## Finding the biaxial strain in the (100) plane at which BaTiO3 (P4mm) reaches a target in-plane stress

To find the biaxial strain in the (100) plane that brings the in-plane stress of BaTiO3 (P4mm) to −1.824 GPa (tolerance 0.200 GPa), we ran a series of MACE-MPA-0 calculations in MACE 0.3.16. Within this study, runs can be made at -1, -0.5, +0.5 and +1 % and at no other setting.

Our initial setting of +1 % gives 1.587 GPa. At this stage the result was too high. It is known that more stretching needs more tensile stress, so −0.5 % was chosen next, giving −0.919 GPa.

From a straight line through the two most recent points, the target lies at roughly −1.04 %. At −1 %, the closest setting available, we obtain −1.937 GPa. Since this result is within the tolerance, no further runs were needed. In total, the search took three runs.

Below, each run discussed in this section is listed in the sequence in which it was made.

```json
[
  {"strain (%)": 1, "in-plane stress (GPa)": 1.587},
  {"strain (%)": -0.5, "in-plane stress (GPa)": -0.919},
  {"strain (%)": -1, "in-plane stress (GPa)": -1.937}
]
```